# WMo (CsCl type): matching a target Fermi velocity by varying the biaxial strain in the (001) plane

The question was at which biaxial strain in the (001) plane the Fermi velocity of WMo (CsCl type) reached 6.261 ×10⁵ m/s, within 0.009 ×10⁵ m/s. We answered it with PBE calculations in Quantum ESPRESSO 7.5. We could run the calculations at -0.75, 0, +0.75 and +1.5 % and at no other settings.

The first run was at 0 %. It gave 6.244 ×10⁵ m/s. The result fell short. We needed a second point, so we ran at +0.75 %. The value was 6.133 ×10⁵ m/s.

That moved away from the target. So the next run was at -0.75 %, on the other side. It gave 6.266 ×10⁵ m/s. This lay within the tolerance of the target, so we stopped. The runs, interpolated, put exactly 6.261 ×10⁵ m/s at about -0.580 %.